Out of 10 crystals that contain indium, I looked for one with a minimum direct gap of 0.403 eV, within 0.090 eV. Each candidate was calculated in turn using PBE in ABINIT.

The mean atomic mass of each candidate is already known and is listed in the table below.

| candidate | structure | mean atomic mass (u) |
|---|---|---|
| Y2InBN4 | Cm | 44.9 |
| ScInO3 | R-3c | 41.6 |
| Ga2InN3 | P-3m1 | 49.4 |
| Al2In2SbAs2P | C2 | 73.3 |
| Al2GaInN4 | Pmm2 | 36.8 |
| ScZnInC2 | P-4m2 | 49.8 |
| Sc5InN6 | P2/m | 35.3 |
| Ga3InB4O12 | R32 | 28.0 |
| AlGa2InO6 | R3 | 37.7 |
| GaIn2P3 | P3m1 | 65.4 |

Previous results indicate that, for crystals that contain indium, those with a higher mean atomic mass tend to have a smaller minimum direct gap. I used this to select the candidates. For the first candidate, Ga3InB4O12, the minimum direct gap is 2.602 eV. As this is too high, a crystal with a higher mean atomic mass was needed, and GaIn2P3, at 65.4 u, gives 0.426 eV. The result is within the tolerance of the target, which means this is the crystal being looked for. The search took two runs.